## Biaxial strain in the (001) plane needed for a given mean nearest-neighbour distance in W4Se7S (Cm)

The aim is to find the biaxial strain in the (001) plane at which W4Se7S (Cm) has a mean nearest-neighbour distance of 2.4889 Å, within 0.0008 Å. Method: GFN1-xTB in tblite. Calculations can be done at -3, -2, -1 and 0 % and at no other setting.

At 0 % the result is 2.4937 Å.

The current value is too high. It is known that stretching a crystal usually moves its atoms apart. This points to -2 %, and the run there gives 2.4836 Å.

By a straight line through the last two points, the target lies at about -1.0 %. -1 % is the nearest setting and gives 2.4892 Å.

This is within the tolerance of the target, so the search ends.